The aim here is to find the share of Mn replaced by W for which MnB2 (R-3m) has a lattice parameter a of 5.222 Å, within 0.007 Å, using r2SCAN calculations in VASP. Runs are limited to 0, 50, 75 and 100 %, and no intermediate settings are available.

A first calculation is made at 0 % and gives 5.075 Å.
A value that is too low at the outermost setting leaves only one direction for the search. The next run therefore used 75 %, and the value obtained was 5.182 Å.
This step went the right way without reaching the target. Continuing in the same direction to 100 % gives 5.219 Å.
This agrees with the target of 5.222 Å within the tolerance, and the search ends after three runs.